**Strain normal to the plane of Ta2WC3 (C2/m) as a function of biaxial strain in the (001) plane**

For Ta2WC3 (C2/m), the biaxial strain in the (001) plane that gives a strain normal to the plane of 0.45 % within 0.10 % is determined with PET-OMAD-S, using UPET 0.3.1. The available settings are limited to -1, -0.5, +0.5 and +1 %.

A value of −0.94 % results from the initial run at +1 %. The value obtained so far is too low. Since a crystal that is stretched in a plane usually gets thinner across it, +0.5 % was run next, and −0.45 % was obtained. By linear estimate, the target should be reached at about −0.42 %. The next run is therefore made at −0.5 %, which gives 0.52 %. This lies within the tolerance of the target, and the search is stopped here.

A complete list of the runs, in the order in which they were carried out, is given below.

| strain (%) | normal strain (%) |
|---|---|
| 1 | −0.94 |
| 0.5 | −0.45 |
| −0.5 | 0.52 |